Searching crystals of the NiAs type for a target mean nearest-neighbour distance

We look among 12 crystals of the NiAs type for a mean nearest-neighbour distance of 2.60 Å, within 0.03 Å. The mean nearest-neighbour distance is computed for a single candidate at a time, using PW91 in SIESTA. The mean atomic mass of every candidate is already known. The table lists it.

```
candidate,mean atomic mass (u)
ZrN,52.6
PtSn,156.9
SiC,20.0
LiAg,57.4
ZrS,61.6
MoN,55.0
IrSn,155.5
SiGe,50.4
NiAs,66.8
AlAg,67.4
AlCu,45.3
VN,32.5
```

For crystals of the NiAs type, earlier results point one way. When the mean atomic mass is higher, the mean nearest-neighbour distance is mostly larger too. That helps decide which candidate to try. We start with AlAg. The result is 2.82 Å. Too high. VN has a lower mean atomic mass, namely 32.5 u, so it comes next. It gives 2.06 Å. A linear estimate puts the ideal mean atomic mass at about 57.3 u. Among those left, LiAg is nearest with 57.4 u. It gives 2.79 Å. Fitting a straight line to the last two results gives a mean atomic mass of about 50.9 u. So SiGe is next, at 50.4 u. Its result is 2.66 Å. The result is above the target. We turn to a crystal with a lower mean atomic mass: AlCu, at 45.3 u. Its result is 2.62 Å. That is close enough to 2.60 Å. The search among the crystals ends here.